We look for a crystal among 12 crystals of space group I-4 with a band gap of 0.950 eV. A deviation of up to 0.200 eV is accepted. Each candidate is calculated separately with GPAW at the LDA level. For each candidate, the volume per atom is known from earlier calculations. The table lists these values.

\begin{tabular}{lr}
\hline
candidate & volume per atom (Å³) \\
\hline
ZnAlInS4 & 20.9 \\
GaPO4 & 14.4 \\
In4Sb2AsP & 29.3 \\
BPO4 & 10.3 \\
MgZnGaAgS4 & 20.3 \\
Na2SbPN4 & 12.5 \\
NaSrLiGeS4 & 20.9 \\
MgCdSn2P4 & 24.2 \\
Si5GeN8 & 9.8 \\
AlPO4 & 15.1 \\
YAl2InN4 & 12.8 \\
VGaAg2Te4 & 28.4 \\
\hline
\end{tabular}

For crystals of space group I-4, earlier results link volume per atom and band gap. As the volume per atom rises, the band gap usually falls. The choice follows that link.

1. The search begins with GaPO4, which gives 4.556 eV.
2. Since the value is too high, we look for a larger volume per atom. MgCdSn2P4 has 24.2 Å³. It gives 0.888 eV.

This is the crystal the search was after. It took two runs to find it.